## Finding the pressure that gives Re (hcp) the wanted mean nearest-neighbour distance

At which pressure does the mean nearest-neighbour distance of Re (hcp) come to 2.7343 Å, within 0.0010 Å? Calculations with EAM in LAMMPS 22 Jul 2025 answer this. The available settings are limited to 0, 2.5, 5 and 10 GPa, and no runs are possible between or beyond them.

The first run, at 0 GPa, gives 2.7395 Å.

The value so far is too high. Since pressure usually brings the atoms closer together, the next run moves to 2.5 GPa, which gives 2.7337 Å. This is within the tolerance, so the search ends here after two runs.